At which strain along [11-20] under uniaxial stress does the uniaxial stress of ZnPtF6 (R-3) reach -0.16 GPa, within 0.04 GPa? This is answered with PBEsol calculations in VASP. Runs are available only at -1, -0.5, +0.5 and +1 %.

At +0.5 % the result is 0.19 GPa. More stretching needs more tensile stress. With the value too high, the next run uses -0.5 % and gives -0.19 GPa.

This is within tolerance. The search ends. Exactly -0.16 GPa corresponds, by interpolation, to about -0.421 %.